Which of 13 crystals that contain gallium has a band gap of 1.639 eV, within 0.100 eV, is determined by calculating the band gap for one candidate at a time with r2SCAN in VASP. All structures had previously been relaxed using PBEsol. Values of mean atomic mass, already known, are tabulated for the candidates below.

```
candidate   structure  mean atomic mass (u)
YSc3Ga3N7         R3m                    38
Ga4Te         P-42_1c                    81
ScAl2GaN4        R-3m                    28
GaAlSb2          C222                    85
ScGa2InO6          Cm                    40
AlGaInBP4          Cm                    43
Ga2CdSe4          I-4                    81
Ga4AsP3          Amm2                    56
GaAl3N4            Cm                    26
Ga2In2SbP3       Cmm2                    73
Ga5SbAs4        I-4m2                    77
Ga4InAs2P3        R3m                    64
LuGaN2         P4/mmm                    68
```

The choice is guided by earlier results for crystals that contain gallium, in which a higher mean atomic mass mostly came with a smaller band gap.

1. The first candidate is Ga4Te, with a calculated band gap of 0.000 eV.
2. With the result too low, Ga4AsP3 is calculated next, as its mean atomic mass of 56 u is lower. The value obtained is 1.655 eV.

This is the crystal that was looked for. The search is concluded after two runs.